This section describes a search among 13 crystals that contain gallium for a band gap of 0.554 eV, within a tolerance of 0.070 eV. Each candidate was calculated in turn with PW91 as implemented in SIESTA. We did not relax the structures again. They had already been relaxed with PBEsol. For all candidates, the mean atomic mass is already known. The values are given in the following table.

```
candidate,structure,mean atomic mass (u)
Ga2FePt,P4/mmm,97.6
Al3Ga2Sb5,C2,82.9
GaAlN2,Pm,31.2
GaInN2,Pmc2_1,53.1
GaFe3,P6_3/mmc,59.3
Al3GaSe4,I-42m,58.3
Ga3SbAs2,C2,80.1
ScAlGaN3,I4mm,30.6
Sc2GaInO6,R3,37.0
AlGaInP3,C222,50.7
AlGaInP3,C222_1,50.7
GaCuSe2,I-42d,72.8
GaInSb2N4,I-4,60.5
```

The choice is guided by earlier results for crystals that contain gallium: those with a higher mean atomic mass mostly have a smaller band gap.

A first calculation for Al3GaSe4 gives 0.000 eV.

The value lies below the target. A crystal with a lower mean atomic mass is therefore next: AlGaInP3 (C222), whose mean atomic mass is 50.7 u. It gives 1.521 eV.

Fitting a straight line to the last two results gives a mean atomic mass of about 55.5 u for the target. The next candidate is GaInN2 (53.1 u), the nearest one remaining, which gives 0.595 eV.

The search is complete: this is the crystal being looked for.